Goal: a transverse strain of 0.23 % (within 0.05 %) for Fe3NiN (Pm-3m), to be reached by adjusting the strain along [110] under uniaxial stress. All runs used MACE-MPA-0 in MACE. Settings available for the runs: -1.5, -0.75, +0.75 and +1.5 %. Nothing in between could be run.

Started at −1.5 %. Result: 0.46 %.

So far the result was too high. It is known that a crystal that is stretched in one direction usually shrinks across it. On that basis −0.75 % was chosen next. It gave 0.22 %.

The search ended here, since the result was inside the tolerance. Total: two runs.